Crystals that contain silicon screened for a target longitudinal speed of sound

We seek, among 15 crystals that contain silicon, a crystal with a longitudinal speed of sound of 6.9 km/s. A deviation of 0.2 km/s is accepted. Each candidate is calculated separately with GFN1-xTB, using tblite. Below, the candidates appear with their known mean atomic mass.

| candidate | structure | mean atomic mass (u) |
|---|---|---|
| Si3Ge2PbC2 | P3m1 | 57.59 |
| SiGe4Sn2Pb | Pm | 95.40 |
| Si3Ge5Sn2 | R3m | 68.48 |
| Si3Ge2Sn | Cm | 58.04 |
| Co3PdSi4 | R3 | 49.44 |
| SiGe4Sn | P3m1 | 72.89 |
| Si7GeSn2 | Imm2 | 50.66 |
| Si4SnC5 | Cm | 29.11 |
| SiSn4 | R-3m | 100.58 |
| Si3Ge3Sn2 | P3m1 | 67.45 |
| CoSi | P2_13 | 43.51 |
| Si3Sn | Cmcm | 50.74 |
| Si5CN8 | I-4 | 18.89 |
| Si2Sn | I-4m2 | 58.29 |
| NbSi3Ge3C | R3m | 50.88 |

Among crystals that contain silicon, a higher mean atomic mass mostly goes with a lower longitudinal speed of sound. We use this to guide the search.

A first calculation, for SiSn4, gives a longitudinal speed of sound of 3.6 km/s. Too low. We move to a lower mean atomic mass and select Si3Ge3Sn2, with 67.45 u. There the value is 4.5 km/s. The value is too low. A lower mean atomic mass is called for, so CoSi comes next (43.51 u). The result is 6.8 km/s. With this result the target is met. The search ends here.